The task is to find the strain along [111] under uniaxial stress at which WO3 (ReO3 type) has a uniaxial stress of -2.98 GPa, to within 0.60 GPa. The calculations use PBE in VASP 6.6.1. Only the following settings are available for runs: -3, -1.5, +1.5 and +3 %.

A first calculation at -3 % yields -5.43 GPa.

Here more stretching needs more tensile stress. With the value so far too low, that places the next run at -1.5 %, and the result there is -2.75 GPa.

This result is close enough to the target of -2.98 GPa, and we stop here after two runs.